### Finding the share of Te replaced by Se that gives TaCu3Te4 (P-43m) a chosen mean nearest-neighbour distance

We want to know the share of Te replaced by Se at which TaCu3Te4 (P-43m) has a mean nearest-neighbour distance of 2.486 Å, to within 0.008 Å. The runs below were done with PET-OMat-S+D3(BJ) in UPET. Results can be looked up for the settings 0, 25, 50, 75 and 100 %, but not for any intermediate setting.

The search begins with a run at 0 %. The result is 2.587 Å. With the first run at the edge of the range and its value too high, there is just one direction left. We continue with 25 % and obtain 2.488 Å. The target is reached at 25 %, where the value is 2.488 Å. That took two runs altogether.